Finding the shear strain between [100] and [001] that gives Si9C (I-4) a chosen minimum direct gap

We want to find the shear strain between [100] and [001] at which Si9C (I-4) has a minimum direct gap of 1.541 eV, give or take 0.003 eV. To do so, we run calculations with HSE03 in VASP 6.6.1. The crystal structures used here had been relaxed beforehand with a different method, r2SCAN. Only the following settings can be computed: 0, +1.5, +3 and +4.5 %.

We begin at +3 %, which gives 1.461 eV. That is too low, and a single run does not show which way to move, so a second run is made at +1.5 %. It gives 1.541 eV. The target of 1.541 eV has now been reached closely enough, and the search finishes after two runs.